We search for the biaxial strain in the (001) plane that brings the volume per atom of TaW2Mo (P2/m) to 16.236 Å³ within 0.030 Å³, using PBEsol in VASP. The available runs cover 0, +0.75, +1.5 and +2.25 % and no settings in between.

The search begins at 0 %, which gives 16.013 Å³. The current result is too low, and stretching a crystal usually gives it more volume. The search therefore tries +1.5 % next and obtains 16.287 Å³. Since the results at 0 % and +1.5 % bracket the target, we try +0.75 %, which lies in between, and get 16.148 Å³. The available settings do not include one that hits the target. Settings +0.75 % and +1.5 % are adjacent and their results enclose 16.236 Å³, but both miss the tolerance. Setting +1.5 % gives the closer value, 16.287 Å³. A straight line through the two results crosses the target at about +1.22 %.